Runs with PBEsol in VASP are to find the biaxial strain in the (001) plane at which the strain normal to the plane of Cd2HgS3 (I-4m2) is 1.338 %, within 0.300 %. Settings other than -2, -1, +1 and +2 % cannot be run.

At +2 % the result is -3.143 %.

A crystal that is stretched in a plane usually gets thinner across it. With the value too low, this points to +1 %, which gives -1.581 %.

By a linear estimate the target lies at about -0.9 %. Next run at -1 %, the nearest setting: 1.451 %.

This lies within tolerance. No further runs are needed.